Finding the strain along [11-20] under uniaxial stress at which GaIn3Se3S (P3m1) reaches a target band gap

To find the strain along [11-20] under uniaxial stress that brings the band gap of GaIn3Se3S (P3m1) to 0.285 eV (tolerance 0.010 eV), we ran a series of PBE+D3(BJ) calculations in GPAW. Only the settings 0, +0.8, +1.6 and +2.4 % are accessible in the present set of runs.

We started at +1.6 %, which gives 0.312 eV. To establish a direction after this too-high value, we calculated at +0.8 %, obtaining 0.359 eV.

The linear estimate from the last two runs is about +2.06 %. Choosing the nearest setting, +2.4 %, gives 0.255 eV. Between the adjacent settings +1.6 % and +2.4 % the result passes through the target of 0.285 eV, yet neither falls within the tolerance. +1.6 % gives the nearest value, 0.312 eV. Interpolating linearly, the target would be met at about +1.98 %.

For completeness, the table below gives every run described above in chronological order.

| strain (%) | band gap (eV) |
|---|---|
| 1.6 | 0.312 |
| 0.8 | 0.359 |
| 2.4 | 0.255 |